In this exercise we ask at which biaxial strain in the (001) plane the density of TiTa5C6 (C2/m) reaches 12.98 g/cm³, within 0.04 g/cm³. We answer the question with PBEsol calculations in VASP. You are limited to the settings -2.4, -1.2, 0, +1.2 and +2.4 %, and no runs can be made at values in between.

We begin with a run at 0 %, which gives 13.11 g/cm³.

Our current result is too high, and we know that stretching a crystal usually lowers its density. This tells us which side of the range to search, and the next run, with +2.4 %, gives 12.70 g/cm³.

A straight line through the last two runs reaches the target at about +0.8 %. The nearest available setting is +1.2 %, and it gives 12.90 g/cm³.

At this point the search stops without success: the settings 0 % and +1.2 % are adjacent, their results bracket the target of 12.98 g/cm³, and both lie outside the tolerance. The nearest result belongs to +1.2 % and is 12.90 g/cm³. A straight line through the two points crosses the target near +0.7 %.